Looking among 11 crystals that contain selenium for a Debye temperature of 253.8 K within 5.0 K. Debye temperature is calculated for one candidate at a time, with PBE in GPAW 26.7.0.

The candidates, with mean atomic mass as already known:

| candidate | mean atomic mass (u) |
|---|---|
| MgHgTeSe (R3m) | 108 |
| LiGaSeS (I2_12_12_1) | 47 |
| CdPbSe2 (R-3m) | 119 |
| CaY2Se4 (spinel) | 76 |
| Sr2SeS (P4/mmm) | 72 |
| AlInCu2Se4 (I-4) | 73 |
| MgSe (rock salt) | 52 |
| Cr2CdSe4 (spinel) | 76 |
| GeSn2Te2Se (P3m1) | 107 |
| Zn2Cd2Te2SeS (Pmm2) | 90 |
| MgHg2Te2Se (P3m1) | 127 |

The choice is guided by earlier results for crystals that contain selenium: where the mean atomic mass is higher, the Debye temperature is mostly lower.

GeSn2Te2Se first: 194.2 K. The result is too low, so Zn2Cd2Te2SeS follows, its mean atomic mass lower at 90 u. Result 207.9 K. The value lies below the target, and a candidate with a lower mean atomic mass is taken: AlInCu2Se4 (73 u), which gives 253.7 K. It is within tolerance, so this is the crystal sought.